**Lattice parameter c of Ba2Sc4ZrHfO12 (Pm) as a function of pressure**

I ran optB88-vdW in SIESTA 5.4.2 to find the pressure at which Ba2Sc4ZrHfO12 (Pm) reaches a lattice parameter c of 5.66 Å. The tolerance was 0.01 Å. At the moment the only settings I can compute are 0, 4, 8 and 16 GPa.

The first run, at 0 GPa, gives 5.71 Å.

Right now the value is too high. Since pressure usually shortens the lattice parameters, I moved to 4 GPa. The value there is 5.66 Å.

That is within the tolerance, so the search stops here.